# Candidates among crystals that contain lead for a specified minimum direct gap

This brief looks among 11 crystals that contain lead for one with a minimum direct gap of 3.98 eV, with a tolerance of 0.06 eV. Runs use r2SCANh in VASP 6.6.1, one candidate at a time. Structures had been relaxed with PBE prior to these runs. Known values of the mean atomic mass for the candidates:

```
candidate            mean atomic mass (u)
Rb2SrPbBr6 (P2_1/c)                  94.5
La2HfPbO6 (R-3)                      76.0
La2TiPbO6 (R-3)                      62.9
Hf2TiPb3O9 (P4/mmm)                  78.0
HfTiPb2O6 (Pmm2)                     73.7
PbTiO3 (P4mm)                        60.6
TiSnPb2O6 (P4mm)                     67.7
Sc2PbS4 (Pnma)                       60.8
Sc2PbSe4 (Pnma)                      87.6
ZrAl2PbO6 (R32)                      44.8
Pb2TeSe (P3m1)                      155.2
```

Among crystals that contain lead, a higher mean atomic mass has mostly gone with a smaller minimum direct gap in earlier results. This guides which candidate I try next.

First, Sc2PbS4: 2.71 eV. Below the target, so the next candidate should have a lower mean atomic mass. ZrAl2PbO6, at 44.8 u, gives 3.96 eV. It matches the target of 3.98 eV, and I stop after two runs.